Screening crystals of space group I4/mmm that contain arsenic for a given density

Which of the 12 crystals of space group I4/mmm that contain arsenic has a density of 7.7 g/cm³, to within 0.1 g/cm³? Calculations with MACE-MPA-0 in MACE 0.3.16 answer this, taking one candidate at a time. Values of mean atomic mass, already known for all candidates, are as follows.

| candidate | mean atomic mass (u) |
|---|---|
| BaCu2As2 | 82.9 |
| SrAg2As2 | 90.6 |
| CaCo2As2 | 61.6 |
| La2As | 117.6 |
| MoAs2 | 81.9 |
| CsFe2As2 | 78.9 |
| InCd2AsO2 | 74.4 |
| SrRu2As2 | 87.9 |
| Mg3Sn2As2O2 | 54.7 |
| CeNi2As2 | 81.5 |
| BaPd2As2 | 100.0 |
| Na5Sr2As3 | 51.5 |

Among crystals of space group I4/mmm that contain arsenic, a higher mean atomic mass has in earlier results mostly gone with a higher density. The choice of candidates follows this rule. Run 1: BaCu2As2, 6.5 g/cm³. Since the value lies below the target, BaPd2As2 is chosen for its higher mean atomic mass of 100.0 u. It yields 7.7 g/cm³. This is the crystal sought. The search is complete after two runs.